Calculations with PBE in Quantum ESPRESSO 7.5 are used to determine the strain along [100] under uniaxial stress at which HfTi5CN5 (Cm) has a density of 6.852 g/cm³, within 0.004 g/cm³. Because the runs were restricted to -1, -0.5, 0, +0.5 and +1 %, intermediate settings are not considered here.

The first run, at +0.5 %, gives 6.829 g/cm³. As the result is too low and stretching a crystal usually lowers its density, the search moves to 0 %. That run gives 6.850 g/cm³. This lies within the tolerance, and the search ends.